### Setting the mean nearest-neighbour distance of Al4CoRh2Ru (P4mm) through the biaxial strain in the (001) plane

Which biaxial strain in the (001) plane gives Al4CoRh2Ru (P4mm) a mean nearest-neighbour distance of 2.5512 Å, within 0.0010 Å? Runs with PBE in CP2K settle the question. Calculations are available only at the following settings: -2.25, -1.5, -0.75 and 0 %.

The run at −0.75 % comes first and gives 2.5428 Å. The result is too low, and because stretching a crystal usually moves its atoms apart, the next setting is 0 %. It yields 2.5509 Å. This is within the tolerance, which ends the search after two runs.